Results of the minimum direct gap search over crystals that contain tellurium

Which of the 9 crystals that contain tellurium has a minimum direct gap of 2.08 eV, give or take 0.08 eV? I checked one candidate at a time with HSE06+D3(BJ) calculations in the unnamed plane-wave code. Relaxation of the structures was done earlier, with r2SCAN+D3(BJ).

For guidance I had the mean atomic mass of all candidates already, as in this table.

| candidate | structure | mean atomic mass (u) |
|---|---|---|
| Al2GaTe3 | C2/m | 84.41 |
| TeH5C9ClO | P-1 | 17.19 |
| TeH8C13 | P2/c | 13.26 |
| TiGeTe6 | C2/m | 110.76 |
| Te6H2C7 | P-1 | 56.78 |
| Te2C | Pnma | 89.07 |
| In2Bi2Sb2Te9 | C2/m | 135.97 |
| Te3H8C16 | P2_12_12_1 | 21.59 |
| GeBiTe3 | P-31m | 132.88 |

The guide here was a trend from earlier results for crystals that contain tellurium, in which a higher mean atomic mass mostly comes with a smaller minimum direct gap.

Starting with In2Bi2Sb2Te9, I got a minimum direct gap of 0.62 eV. The value was below the target. Going to a lower mean atomic mass meant Al2GaTe3, at 84.41 u, which gave 2.11 eV. Since this is within the tolerance, this crystal is the answer, found after two runs.